### Finding the right share of Ti replaced by Nb for the lattice parameter a of TiN (rock salt)

The lattice parameter a of TiN (rock salt) should come to 4.2261 Å, within 0.0010 Å. The question is which share of Ti replaced by Nb achieves this, and PET-OMAD-S calculations in UPET 0.3.1 settle it. Runs were possible at a fixed set of values, namely 0, 3.7, 6.25 and 12.5 %.

The search begins at 6.25 %, which gives 4.2149 Å. So far the value is too low. To learn which way to move, we also run at 12.5 %. That gives 4.2267 Å. This result is close enough to the target of 4.2261 Å. The search is over after two runs. By interpolation, the value would hit 4.2261 Å exactly at roughly 12.18 %.